The task is to find the biaxial strain in the (0001) plane giving ZnS (wurtzite) a mean nearest-neighbour distance of 2.2980 Å, to within 0.0009 Å. Runs are done with LDA in CP2K. At present, runs can be done only at -0.75, 0, +0.75 and +1.5 %.

At +0.75 %, the first run gives 2.3049 Å. So far the result is too high, and stretching a crystal usually moves its atoms apart. The search therefore moves to 0 %, giving 2.2986 Å. The result meets the target of 2.2980 Å within tolerance, and the search is complete.